### A search over crystals that contain phosphorus for a given elastic constant C33

Calculations with PBEsol in SIESTA are used to identify which of 15 crystals that contain phosphorus has an elastic constant C33 of 41.9 GPa, to within 6.0 GPa. They are done one candidate at a time. Values of the mean nearest-neighbour distance from earlier calculations are available for all candidates and are listed below.

```
candidate   structure  mean nearest-neighbour distance (Å)
GaP              R-3m                                 2.30
Al2SbP           P3m1                                 2.46
AlIn2P3         I-4m2                                 2.47
AlIn3Bi2P2        R3m                                 2.66
CuSnPF         P4/mmm                                 2.26
BaCd2P2         P-3m1                                 2.76
Al2GaP3         I-4m2                                 2.37
InP              R-3m                                 2.40
Al3CuP2Se2      P-4m2                                 2.39
In3AsP2          P3m1                                 2.57
In3As2P         I-4m2                                 2.61
Ba2PBr           R-3m                                 3.23
InPS4             I-4                                 2.14
ScCdPS            R3m                                 2.48
Ca2PBr           R-3m                                 2.89
```

The choice is guided by earlier results for crystals that contain phosphorus, which show that those with a larger mean nearest-neighbour distance mostly have a lower elastic constant C33.

The search opens with AlIn2P3. Its elastic constant C33 is 101.3 GPa.

This is too high, so a crystal with a larger mean nearest-neighbour distance is chosen next: AlIn3Bi2P2, with a mean nearest-neighbour distance of 2.66 Å. It gives 86.5 GPa.

A linear estimate from the last two results suggests a mean nearest-neighbour distance of about 3.23 Å. The closest remaining candidate is Ba2PBr, at 3.23 Å, which yields 43.1 GPa.

This crystal is therefore the one that was sought, and the search ends here.